SiGeO4 (P2_1): steering its volume per atom with the biaxial strain in the (001) plane

For SiGeO4 (P2_1), the goal is a volume per atom of 14.37 Å³, with a tolerance of 0.03 Å³. The setting to vary is the biaxial strain in the (001) plane, and each run is a PBEsol calculation in GPAW 26.7.0. The available runs cover -0.75, 0, +0.75 and +1.5 % and nothing in between.

The first run, at 0 %, gives 14.59 Å³. So far the result is too high, and stretching a crystal usually gives it more volume. That points the search toward -0.75 %, where the value becomes 14.39 Å³. The value meets the target of 14.37 Å³ within the tolerance. The search is complete after two runs.